### Matching a chosen formation energy among crystals of space group C2: a worked exercise

The task is to find, among 11 crystals of space group C2, a crystal with a formation energy of −2.0058 eV/atom, within 0.0900 eV/atom. The formation energy is computed for one candidate after another, using r2SCAN in GPAW 26.7.0.

The following table lists the mean atomic mass of each candidate, which is known beforehand.

```
candidate    mean atomic mass (u)
Hf2Si3Ge                    85.64
TiGe4SnO12                  36.06
Ta2NbAl2W3                 132.54
MgV2ZnF10                   27.25
HfSnTe2Se2                 118.39
ZrSeS                       67.42
CaAlInTe2S2                 71.60
Si2SnO6                     30.10
Si8Ge2SnC                   41.72
Al3GaOs2                    88.52
Sr3Cu2PbO6                  57.76
```

For crystals of space group C2, earlier results link the mean atomic mass to the formation energy. A higher mean atomic mass mostly comes with a higher formation energy. The search follows this trend.

1. First we take Si2SnO6. Its formation energy is −2.4437 eV/atom.
2. The result falls short of the target. The next candidate should have a higher mean atomic mass. We take Si8Ge2SnC, whose mean atomic mass is 41.72 u, and obtain 0.1935 eV/atom.
3. The linear estimate gives a mean atomic mass of 32.03 u. The best match left is TiGe4SnO12, at 36.06 u. The calculation gives −1.9932 eV/atom.

This lies within the tolerance. The search therefore stops at this crystal.